# Control of the number of layers to set the minimum direct gap of SnS2 (CdI2 type)

Calculations with PBEsol+D3(BJ) (VASP 6.6.1) are used to find the number of layers that brings the minimum direct gap of SnS2 (CdI2 type) to 1.649 eV, within 0.006 eV. Crystal structures were relaxed beforehand with PBE+D3(BJ). Calculations are available only at the following settings: 1, 2, 3 and 5 layers.

At 2 layers, the initial calculation yields 1.661 eV. This is above the target. A second run at 3 layers establishes the direction and gives 1.647 eV. This agrees with the target within the tolerance. The search ends after two runs.